## Locating a crystal with a set maximum zone-centre phonon frequency without LO shift among crystals that contain selenium

Which of 12 crystals that contain selenium has a maximum zone-centre phonon frequency without LO shift of 371 cm⁻¹, within 9 cm⁻¹? Candidates are run in turn with PBE+D3(BJ) in the unnamed code. The candidates and their volumes per atom, as obtained in earlier calculations, are listed here.

| candidate | structure | volume per atom (Å³) |
|---|---|---|
| MoSeS | R3m | 18.323 |
| Ga8Se5S3 | P3m1 | 23.323 |
| Sn2Se3S | P-6m2 | 23.520 |
| ZrTiSe2S2 | P3m1 | 21.113 |
| NbSeS | P6_3mc | 20.110 |
| PtSnSe2S2 | P2/m | 21.617 |
| BiAsTe2Se | R3m | 28.385 |
| SnSeS | P6_3mc | 22.883 |
| ZnBeTeSe | Pmm2 | 22.246 |
| InSbTeSe2 | R3m | 27.504 |
| ZrPtSe4 | P2/m | 22.218 |
| InSe | P-6m2 | 29.301 |

Guiding rule, from earlier results for crystals that contain selenium: the volume per atom and the maximum zone-centre phonon frequency without LO shift mostly move in opposite directions, so a larger volume per atom points to a lower maximum zone-centre phonon frequency without LO shift.

1. Run 1: PtSnSe2S2, 301 cm⁻¹.
2. Below target. The next candidate, MoSeS, has a smaller volume per atom of 18.323 Å³ and returns 437 cm⁻¹.
3. By a linear estimate the target corresponds to a volume per atom of about 19.922 Å³. The nearest remaining candidate, NbSeS (20.110 Å³), gives 374 cm⁻¹.

The search ends here with this crystal. Total: three runs.